Which of the 12 crystals that contain copper reaches an electronic permittivity of 5.25, within 0.20? We answer this by calculating candidates one at a time with r2SCAN in the unnamed code. Previous calculations supply the minimum direct gap of each candidate. They are summarised in the following table.

```
candidate    structure  minimum direct gap (eV)
MgCu2SiSe3S         Cm                     1.46
AlCuO2            R-3m                     2.86
LiTaCu2Se4       P-42m                     2.10
Na3CuBr4         P-43m                     2.15
BeCu2SiSeS3         Cm                     1.73
Zn2GaCuS4        I-42m                     1.75
BaCu2O2       I4_1/amd                     1.58
Na3CuI4          P-43m                     2.60
Cu2SiS3         Cmc2_1                     1.77
GaCuO2            R-3m                     2.19
CuBS2            I-42d                     1.95
CuCNO           P6_3mc                     1.75
```

Earlier results for crystals that contain copper show that those with a larger minimum direct gap mostly have a lower electronic permittivity. We use this to guide the choice of candidates.

The first candidate is Na3CuBr4, and its electronic permittivity comes out as 2.69.

That is too low, so the next candidate should have a smaller minimum direct gap. We chose BaCu2O2, whose minimum direct gap is 1.58 eV, and it gives 5.54.

A straight line through the last two results puts the target at a minimum direct gap of about 1.64 eV. Of the remaining candidates, BeCu2SiSeS3 (1.73 eV) comes nearest, and it gives 6.88.

For BeCu2SiSeS3 the value went the wrong way, which shows that the minimum direct gap alone does not decide the outcome. Since the value is too high, we picked LiTaCu2Se4, which has a larger minimum direct gap of 2.10 eV. The result is 5.16.

The result lies close enough to 5.25, which makes this crystal the one we wanted. The search ended after four runs.